The band gap of 10 crystals of space group Cc is calculated one candidate at a time, with PBEsol in VASP, until one comes within 0.1 eV of 2.7 eV.

The following table gives the known mean atomic mass of every candidate.

```
candidate  mean atomic mass (u)
Al2GaAs3                  58.08
GaSbSe3                   85.68
VMnPN                     37.72
Al2GaP3                   36.10
CdAgAsS3                  65.23
SiGe5N8                   35.95
Ag2PbTe3                 134.29
Mg4Se3S                   45.77
Al2GaSb3                  81.49
BiSbSe3                  113.53
```

Earlier results for crystals of space group Cc show that a higher mean atomic mass mostly goes with a smaller band gap. This tendency guided the choice of candidates.

For the first candidate, Al2GaSb3, the band gap comes out as 0.9 eV. Since the result is too low, SiGe5N8 is chosen next for its lower mean atomic mass of 35.95 u. Its calculated value is 2.7 eV. As the result lies within the tolerance, the search ended with this crystal.